# Target band gap among crystals that contain fluorine

Which of 11 crystals that contain fluorine has a band gap of 8.238 eV, within 0.200 eV? The band gap is calculated with G0W0@PBEsol in VASP, one candidate at a time. Structural relaxation preceded these calculations and was carried out with PBEsol. The table below gives the known mean atomic mass of each candidate.

| candidate | structure | mean atomic mass (u) |
|---|---|---|
| ZnF2 | rutile | 34.5 |
| NaHF2 | R-3m | 15.5 |
| Cs2MgH2F2 | I4/mmm | 47.2 |
| InF3 | R-3c | 43.0 |
| NaLi3F4 | Pm-3m | 15.0 |
| LiPF6 | R-3 | 19.0 |
| Be3CdF8 | C2/m | 24.3 |
| PbF2 | fluorite | 81.7 |
| Cs2CdPbF6 | Fm-3m | 69.9 |
| CsKHfF6 | P3m1 | 51.6 |
| LiZnAlF6 | P312 | 23.7 |

Among crystals that contain fluorine, those with a higher mean atomic mass have mostly had a smaller band gap in earlier results, and the search uses this as a guide.

1. Candidate 1 is Cs2MgH2F2, and the result is 6.230 eV.
2. Since the value falls short of the target, a crystal with a lower mean atomic mass is chosen next. This is ZnF2, at 34.5 u, which gives 7.071 eV.
3. Linear estimation from the last two results places the target near a mean atomic mass of 16.9 u. The closest remaining candidate is NaHF2, at 15.5 u, which gives 11.585 eV.
4. A linear estimate based on the last two results points to a mean atomic mass of about 29.6 u, and Be3CdF8, the nearest remaining candidate at 24.3 u, yields 8.953 eV.

Outcome of the screening: no match. Expected range of mean atomic mass, from the results and the search rule: 24.3 u to 34.5 u. Untried candidates in that range: none. Closest computed value: 8.953 eV, for Be3CdF8.